Search among crystals of three elements for a crystal with a prescribed bulk modulus

We sought which of 13 crystals of three elements has a bulk modulus of 67 GPa, within 6 GPa, calculating the bulk modulus one candidate at a time with PET-MAD-S 1.6 in UPET.

For each candidate, the table below gives the volume per atom obtained in earlier calculations.

```
candidate,structure,volume per atom (Å³)
Zr3Hf3N8,Imm2,13.309
Ti3VSi4,Pm,14.298
BaSrSn6,Fm-3m,29.725
Ti4Cu3Ag,Amm2,14.842
InCuO2,R-3m,13.653
TaNbSi2,P4/mmm,16.708
HfWO4,P2_1,10.863
InB3P4,P-43m,14.890
La3InC,Pm-3m,28.232
CaZrTe3,Pnma,31.248
GeSn6Pb9,R3m,38.017
Al5GeSn2,P3m1,22.377
Nb6AlIn,Pm-3,18.181
```

Since earlier results for crystals of three elements show that a larger volume per atom mostly goes with a lower bulk modulus, the candidates are chosen with this in mind. A first calculation for Nb6AlIn gives 134 GPa. With the result above the target, we turned to La3InC, whose volume per atom of 28.232 Å³ is larger, and found 70 GPa. This matches the target of 67 GPa within the tolerance, so this crystal is the one in question.